**Finding the biaxial strain in the (001) plane at which AlCoRuSn (P4mm) reaches a target maximum atomic spin moment**

We look for the biaxial strain in the (001) plane at which AlCoRuSn (P4mm) has a maximum atomic spin moment of 0.308 μB. A difference of 0.001 μB is allowed. The runs use PBEsol in VASP 6.6.1. The available settings are -2, -1, 0, +1 and +2 %. Runs at any other setting are not possible.

We begin with 0 % and obtain 0.355 μB. Too high. With only one point, the direction is unclear. A run at -1 % gives 0.311 μB. The last step went the right way, but not far enough. So we go on to -2 %. It gives 0.308 μB. This is close enough to 0.308 μB. The search ends after three runs.